Selecting crystals that contain tin by maximum zone-centre phonon frequency without LO shift

The target is a maximum zone-centre phonon frequency without LO shift of 148.63 cm⁻¹, within 20.00 cm⁻¹, among 11 crystals that contain tin. Each candidate is calculated in turn with r2SCAN+rVV10, using the unnamed code. From earlier calculations, the bulk modulus of every candidate is already known:

\begin{tabular}{lrr}
\hline
candidate & structure & bulk modulus (GPa) \\
\hline
NbSnS4 & P-3m1 & 41.18 \\
BaSnO2 & P4mm & 61.90 \\
Sn3TeSeS & P3m1 & 38.64 \\
Ba4CdHgSn2 & R-3m & 28.51 \\
MgSn3O4 & Cm & 42.18 \\
HfGeSn2O8 & Pm & 183.09 \\
PtSnS4 & P-3m1 & 42.77 \\
SnPb2I6 & P-3m1 & 14.46 \\
SnO & Pmn2\_1 & 20.60 \\
MgZnSn2O6 & R3 & 169.37 \\
TiSnSeS3 & P3m1 & 37.23 \\
\hline
\end{tabular}

Among crystals that contain tin, a higher bulk modulus has mostly gone with a higher maximum zone-centre phonon frequency without LO shift in earlier results, and the search uses this to choose. The first candidate is TiSnSeS3, with a maximum zone-centre phonon frequency without LO shift of 370.40 cm⁻¹. With the result too high, SnPb2I6 is chosen for its lower bulk modulus of 14.46 GPa. It returns 144.38 cm⁻¹. That value meets the target of 148.63 cm⁻¹, so this crystal is the one looked for.